FeCoSi4 (R-3m): the biaxial strain in the (0001) plane that gives a density of 4.960 g/cm³ within 0.010 g/cm³ is sought. Each run uses MACE-MPA-0 in MACE. Only -2.4, -1.2, 0, +1.2 and +2.4 % are open for calculation.

First run at 0 % gives 4.836 g/cm³. As stretching a crystal usually lowers its density, a value that is too low calls for a step toward -2.4 %. That run gives 4.962 g/cm³.

At -2.4 % the result, 4.962 g/cm³, meets the target of 4.960 g/cm³. Interpolated setting for exactly 4.960 g/cm³: about -2.36 %.